**Search over biaxial strain in the (001) plane for a target in-plane stress of HfPdSi (Pnma)**

Using PBEsol in GPAW, I searched for the biaxial strain in the (001) plane at which HfPdSi (Pnma) has an in-plane stress of -5.88 GPa, within 1.00 GPa. I can only run the calculation at the following settings: -3, -1.5, +1.5 and +3 %.

I started at +3 %, which gives 8.83 GPa.
So far the value is too high. Since more stretching needs more tensile stress, I moved to +1.5 %, which gives 4.73 GPa.
A straight line through the last two runs reaches the target at about -2.4 %. The nearest setting available is -3 %, which gives -11.14 GPa.
Taking the last two runs and joining them by a straight line gives about -1.5 % for the target. Running -1.5 %, the closest available, gives -5.24 GPa.
The result meets the target of -5.88 GPa within the tolerance, so the search ends after four runs.